**Matching a required electron affinity within a set of films that contain gallium**

Among 8 films that contain gallium, the search looks for one with an electron affinity of 2.694 eV, within 0.007 eV. Each candidate is calculated separately with LDA in GPAW 26.7.0. Before these calculations, all structures had been relaxed with r2SCAN.

Values of the band gap, known from earlier calculations, are available for every candidate:

```
candidate         crystal structure    film  band gap (eV)
Ga2BSbAs2(11-20)               P3m1   9.7 Å          0.584
AgGaS2(110)                   I-42d   6.1 Å          1.866
Ga5As4P(100)                   Imm2   7.9 Å          1.017
Al2GaN3(11-20)                P-3m1   8.7 Å          0.598
Ga2Te5(100)                    I4/m   7.9 Å          1.226
Al2GaB3N6(10-10)               P31m  12.8 Å          2.575
AlGa2AsP2(11-20)               P3m1   7.9 Å          1.150
Al2GaSb3(11-20)                P3m1   8.7 Å          0.730
```

Earlier results for films that contain gallium show that those with a larger band gap mostly have a smaller electron affinity. The search uses this to choose the next candidate. First calculated is Ga2Te5(100). Its electron affinity comes out as 4.348 eV. The result lies above the target. Next is Al2GaB3N6(10-10), whose band gap of 2.575 eV is larger, and the calculation gives 2.692 eV. With this value inside the tolerance, the crystal is the one sought, and the workflow finishes after two runs.